### Looking among crystals of space group P4/mmm for a given elastic constant C33

I look among 16 crystals of space group P4/mmm for one with an elastic constant C33 of 323.73 GPa, to within 20.00 GPa. Each candidate is calculated in turn with PW91 in SIESTA 5.4.2. The mean nearest-neighbour distance of every candidate is known from earlier calculations. I list them here.

<table>
<tr><th>candidate</th><th>mean nearest-neighbour distance (Å)</th></tr>
<tr><td>Al2NiRh</td><td>2.540</td></tr>
<tr><td>GaH2F</td><td>1.799</td></tr>
<tr><td>LaZnPt2</td><td>2.844</td></tr>
<tr><td>LiLaAg2</td><td>3.111</td></tr>
<tr><td>TaVC2</td><td>2.173</td></tr>
<tr><td>LuIn2Si</td><td>3.031</td></tr>
<tr><td>TaNbC2</td><td>2.237</td></tr>
<tr><td>LuAlIn2</td><td>3.158</td></tr>
<tr><td>Ba2ZrHfO6</td><td>2.278</td></tr>
<tr><td>Sc2PCl3</td><td>2.541</td></tr>
<tr><td>LuGaIn2</td><td>3.152</td></tr>
<tr><td>Al2NiRu</td><td>2.560</td></tr>
<tr><td>Ba2SnPbO6</td><td>2.295</td></tr>
<tr><td>Ta2Cu</td><td>2.599</td></tr>
<tr><td>ScInN2</td><td>2.308</td></tr>
<tr><td>InH2F</td><td>1.973</td></tr>
</table>

In earlier results for crystals of space group P4/mmm, mean nearest-neighbour distances and elastic constants C33 mostly move in opposite directions, a larger mean nearest-neighbour distance with a lower elastic constant C33. That guides which candidate I try.

1. First candidate: Sc2PCl3. Its elastic constant C33 comes out as 190.56 GPa.
2. Too low, so next a crystal with a smaller mean nearest-neighbour distance: TaNbC2, at 2.237 Å. It gives 753.60 GPa.
3. Linear estimate: a mean nearest-neighbour distance of about 2.469 Å. Among the remaining crystals Al2NiRh comes closest at 2.540 Å. It gives 233.66 GPa.
4. Below target, so I go to ScInN2, with a smaller mean nearest-neighbour distance of 2.308 Å, and get 275.31 GPa.
5. Since the value is too low, I pick Ba2ZrHfO6, whose mean nearest-neighbour distance is smaller at 2.278 Å. Result: 310.27 GPa.

This is the crystal I was looking for, and the search ends after five runs.